Tuning the lattice parameter c of BeSO4 (I-4) through the pressure

The lattice parameter c of BeSO4 (I-4) is to be brought to 6.9230 Å, within 0.0010 Å, by choice of the pressure. Runs at several settings are calculated with AM05 in VASP 6.6.1. The runs are restricted to 0, 1.5, 3 and 4.5 GPa.

First, 0 GPa is tried. This gives 6.9443 Å.

It is known that pressure usually shortens the lattice parameters. With the current value too high, the search was therefore moved to 1.5 GPa, which gave 6.9233 Å.

Since the tolerance is satisfied, the search stops at this point, after two runs.